## Screening crystals of space group Pnnm for a chosen value of the net spin moment per atom

To find which of 10 crystals of space group Pnnm reaches a net spin moment per atom of 1.1 μB within 0.1 μB, the candidates are calculated one by one with PBEsol in VASP 6.6.1. From earlier calculations, the density of states near the Fermi level is available for every candidate. These values appear in the table that follows.

```
candidate  DOS within 0.2 eV of the Fermi level (states/eV per atom)
CrGeTe2                                                          0.3
MnCrAs2                                                          0.6
CrSb2                                                            0.6
MnCrBi2                                                          0.6
MnCrP2                                                           0.6
MnCrSb2                                                          0.6
VS2                                                              0.5
MnO2                                                             0.2
CoS2                                                             0.5
FeHSe2                                                           0.5
```

Among crystals of space group Pnnm, a higher density of states near the Fermi level has mostly gone with a larger net spin moment per atom in earlier results, and the choice of candidates follows this.

Starting with VS2, the calculation gives 0.3 μB.

With the value too low, MnCrAs2 follows, having a higher density of states near the Fermi level of 0.6 states/eV per atom. It gives 1.2 μB.

Here the tolerance is met, and this crystal is the one that was looked for.